# The lattice parameter a of VC (rock salt) as a function of the pressure

For VC (rock salt), the lattice parameter a depends on the pressure. The aim is a lattice parameter a of 4.136 Å, within 0.002 Å. We calculate it with MACE-MPA-0 in MACE. Runs are possible at 0, 3, 6 and 12 GPa, and at no other setting.

The first setting is 0 GPa. It gives 4.158 Å. The current value is too high. We recall that pressure usually shortens the lattice parameters. This points to 3 GPa as the next setting, and the calculation gives 4.146 Å. Drawing a straight line through the last two points, we expect the target near 5.5 GPa. The run at 6 GPa, the nearest setting, gives 4.135 Å. This is within the tolerance. No further run is needed.

The table below lists all runs described above, in the order in which they were made.

```
pressure (GPa)  a (Å)
0               4.158
3               4.146
6               4.135
```